# Finding a target minimum optical phonon frequency among crystals with the half-Heusler structure

Among 11 crystals with the half-Heusler structure, one is sought whose minimum optical phonon frequency lies within 5.0 cm⁻¹ of 87.7 cm⁻¹. Candidates are calculated one after the other, using PET-OMat-S in UPET. Earlier calculations give the bulk modulus of each candidate. They are listed below.

| candidate | bulk modulus (GPa) |
|---|---|
| NbNiSi | 180.95 |
| LiMgSn | 43.35 |
| IrMoSi | 223.28 |
| NbInPt | 145.88 |
| TaIrGe | 203.18 |
| VFeBi | 144.12 |
| CoPtGe | 167.25 |
| BaSrSn | 21.87 |
| LiCeBi | 46.84 |
| MnAuSi | 98.35 |
| MgCuSb | 66.70 |

Earlier data on crystals with the half-Heusler structure link the bulk modulus to the minimum optical phonon frequency. A higher bulk modulus there mostly means a higher minimum optical phonon frequency. This directs the search.

Starting with NbInPt gives 172.4 cm⁻¹.

Above the target. The search turns to BaSrSn, whose bulk modulus is 21.87 GPa, a lower value. Its result is 90.3 cm⁻¹.

The search ends with this crystal, after two runs. Its result is within the tolerance.